**Setting strain along [11-20] under uniaxial stress so that W3MoSe5S3 (P3m1) has the wanted volume per atom**

Target: a volume per atom of 18.819 Å³ for W3MoSe5S3 (P3m1), with a tolerance of 0.010 Å³. The setting to vary is the strain along [11-20] under uniaxial stress, and the calculations use SevenNet-l3i5+D3(BJ) in SevenNet 0.13.0. We can only run the calculations at -3, -2, -1 and 0 %.

The first run, at 0 %, gives 18.993 Å³.

The value so far is too high. Since stretching a crystal usually gives it more volume, we move to -1 %, which gives 18.904 Å³.

Following a straight line through the two latest results, the target should lie near -2.0 %. The run at -2 %, the nearest setting, gives 18.814 Å³.

The value lies within the tolerance of the target, so no further runs are needed.